# Screening of crystals of space group Fm-3m that contain tungsten for a given transverse speed of sound

This report covers a search among 9 crystals of space group Fm-3m that contain tungsten for a transverse speed of sound of 2.763 km/s within 0.060 km/s. Each candidate is calculated separately with PBEsol in Quantum ESPRESSO. The volume per atom of each candidate is known from earlier calculations and is listed below.

```
candidate  volume per atom (Å³)
Ba2MgWS6                  22.53
Ba2MgWSe6                 25.89
Ba2NiWO6                  12.91
RbW3                      17.77
CrW3                      14.65
Ba2MgWO6                  13.15
KW3                       17.22
Ba2ZnWO6                  13.29
Cr3W                      12.36
```

For crystals of space group Fm-3m that contain tungsten, earlier results link a larger volume per atom to a mostly lower transverse speed of sound. The next candidate is chosen on that basis.

The first candidate is Ba2MgWO6. Its transverse speed of sound comes out as 3.337 km/s. Above target. The next candidate, KW3, has a larger volume per atom of 17.22 Å³ and returns 2.024 km/s. Fitting a straight line to the last two results gives a volume per atom near 14.93 Å³. CrW3, with 14.65 Å³, is closest among those left and returns 2.904 km/s. Search closed without a match. From the results so far and the rule guiding the search, the wanted crystal should have a volume per atom between 14.65 Å³ and 17.22 Å³, yet none of the untried candidates falls in that range. The closest result was that of CrW3, at 2.904 km/s.